### Search over share of Ge replaced by C for a prescribed lattice parameter a of Si3Ge2 (Cm)

We sought the share of Ge replaced by C at which the lattice parameter a of Si3Ge2 (Cm) reaches 11.4660 Å, within 0.0800 Å, using PBE calculations in CP2K 2026.2. Runs are available at 0, 25, 50 and 75 % and at no other settings.

We began at 50 %, which yields 12.0598 Å. This is too high, and since a single run does not indicate which direction to take, a second run was performed at 25 %. It gives 12.5108 Å. From the last two runs, a linear estimate puts the target at approximately 83 %. At 75 %, the closest available setting, the value is 11.4634 Å. With the target of 11.4660 Å now matched within the tolerance, the search ends after three runs.